Calculations with PET-OMAD-S in UPET 0.3.1 were used to find the biaxial strain in the (001) plane giving KHf2BiO6 (Amm2) a mean nearest-neighbour distance of 2.139 Å, within 0.001 Å. Runs were possible only at the following settings: 0, +0.8, +1.6 and +2.4 %.

The run at 0 % came first and gave 2.125 Å. With the value so far too low, the search moved to the side indicated by the physics, because stretching a crystal usually moves its atoms apart. The run at +0.8 % gave 2.131 Å.

A linear estimate from the last two runs put the target at about +1.87 %. The run was made at +1.6 %, the nearest available, and gave 2.136 Å. A straight line through the last two runs reached the target at about +2.08 %. The nearest setting available, +2.4 %, gave 2.139 Å. That met the target of 2.139 Å within the tolerance, so the search stopped.